**The biaxial strain in its plane at which GaSe (single layer) reaches a target minimum direct gap**

We determine the biaxial strain in its plane at which GaSe (single layer) has a minimum direct gap of 3.494 eV. The tolerance is 0.040 eV. Calculations use GLLB-SC as implemented in GPAW. We used structures relaxed previously with PBEsol. Calculations are available only at -0.8, 0, +0.8 and +1.6 %.

Our first run uses +0.8 % and returns 3.263 eV. This value is too low. One run does not show the direction, so we try +1.6 %. It gives 3.021 eV. The last two runs define a straight line. This line meets the target at about +0.04 %. We use 0 %, the nearest available setting, and obtain 3.515 eV. The search is complete after three runs, as this result lies within the tolerance.